**Finding the biaxial strain in the (001) plane at which Nb5VN3 (Cm) attains a chosen volume per atom**

I sought the biaxial strain in the (001) plane at which the volume per atom of Nb5VN3 (Cm) reaches 13.03 Å³ within 0.02 Å³, using PBE calculations in VASP. Calculations can be carried out only at the following settings: -1.5, -0.75, 0, +0.75 and +1.5 %.

I started the search at 0 %, which gave 13.07 Å³. It is known that stretching a crystal usually gives it more volume. As my value so far was too high, I moved to −0.75 %, where the calculation gave 12.95 Å³. Neither −0.75 % nor 0 % brought the result within the tolerance, although these adjacent settings bracket the target of 13.03 Å³. The best of the two is 0 %, at 13.07 Å³. By linear interpolation, the target would be met at approximately −0.25 %.